The question addressed was which of 9 crystals of space group P3m1 would have a minimum direct gap of 2.530 eV with a tolerance of 0.100 eV. Calculations with r2SCAN in VASP were performed on one candidate at a time. Earlier calculations had already provided the volume per atom for each candidate, as shown below.

| candidate | volume per atom (Å³) |
|---|---|
| CdHgS2 | 25.82 |
| Zn5PbTe6 | 31.05 |
| MgCd2Hg3S6 | 25.30 |
| Al2GaB3N6 | 8.34 |
| BaGaGeH | 21.27 |
| Sc4InBN6 | 13.48 |
| Al4SbAs3 | 24.45 |
| Sc3Al3Ga2N8 | 12.16 |
| MgZn5Se3S3 | 21.66 |

Earlier work on crystals of space group P3m1 had shown a general tendency for a larger volume per atom to accompany a smaller minimum direct gap, and the search followed this tendency. The search began with CdHgS2, which gave a minimum direct gap of 0.558 eV. The value lay below the target, so the search moved to a smaller volume per atom. For Sc4InBN6, with 13.48 Å³, the calculation gave 1.098 eV. To raise the result, a candidate with a smaller volume per atom was selected, namely Al2GaB3N6 (8.34 Å³). It gave 4.178 eV. By a linear estimate from the two latest results, the target corresponds to a volume per atom of about 11.09 Å³. The closest remaining candidate, Sc3Al3Ga2N8 at 12.16 Å³, yielded 3.180 eV. After four runs, the search was closed without a result. The rule that guided it, applied to the values already obtained, called for a volume per atom between 12.16 Å³ and 13.48 Å³. No candidate that remained untried fell within these bounds, and the nearest value found was 3.180 eV, for Sc3Al3Ga2N8.